At which biaxial strain in the (100) plane does the volume per atom of NbWO4 (Cmmm) reach 11.1 Å³, within 0.1 Å³? You answer this with PBE calculations in CP2K. For this task, you pick your runs from -2.4, -1.6, -0.8 and 0 % and from nothing else.

At 0 %, the first calculation yields 11.6 Å³.

So far the result is too high. We know that stretching a crystal usually gives it more volume. This tells us which side to search, and the next run uses -0.8 %, which gives 11.5 Å³.

That step helps but falls short, so you go on to -2.4 %, which yields 11.1 Å³.

This lies within the tolerance, so the search stops.